Which biaxial strain in the (110) plane gives SnO2 (rutile) a strain normal to the plane of 0.40 %? The tolerance is 0.08 %. Runs with PBEsol in GPAW settle this. The permitted settings are -2, -1, +1 and +2 %. Runs at other settings are not possible.

Run one is at +2 %. It gives −0.74 %. It is known that a crystal that is stretched in a plane usually gets thinner across it. The value reached so far is too low. The next run therefore uses +1 %. Its result is −0.38 %. The last two runs define a straight line. It meets the target at about −1.2 %. At −1 %, the nearest setting, the value is 0.39 %. This lies within the tolerance, and the search ends.